The aim is to find the pressure at which the density of Cu2AgSn (F-43m) reaches 10.03 g/cm³ within 0.05 g/cm³. Each run uses PBEsol in GPAW 26.7.0. Only the settings 0, 4, 8 and 16 GPa are available for calculation.

A first calculation at 0 GPa gives 9.44 g/cm³. The last result was too low. The relevant physical fact is that pressure raises the density. Accordingly, 8 GPa was chosen next. This run gave 10.02 g/cm³. The target is met within the tolerance. The search ends with this run.